# Screening single layers for a set in-plane Young's modulus

Candidate by candidate, PET-OMat-S calculations in UPET test 9 single layers for an in-plane Young's modulus within 2.00 N/m of 13.62 N/m. Each candidate's mean nearest-neighbour distance comes from earlier calculations and appears in the table below.

```
candidate	mean nearest-neighbour distance (Å)
Al3BN4	1.624
GaInSe3	2.526
VTeSe	2.581
SnPbBr4	3.042
PbSb2Te4	3.107
CuSnO2	2.025
SnI2	3.223
HfTeSe	2.752
AlBAs2	2.070
```

The search draws on a trend in earlier results for single layers. Those with a larger mean nearest-neighbour distance mostly show a lower in-plane Young's modulus.

CuSnO2 goes first, with an in-plane Young's modulus of 58.46 N/m.

Too high. We turn to VTeSe, whose mean nearest-neighbour distance is larger at 2.581 Å, and obtain 50.79 N/m.

Since the value lies above the target, we choose SnI2 for its larger mean nearest-neighbour distance, 3.223 Å. Its result is 14.18 N/m.

This is the crystal the search is after, found after three runs.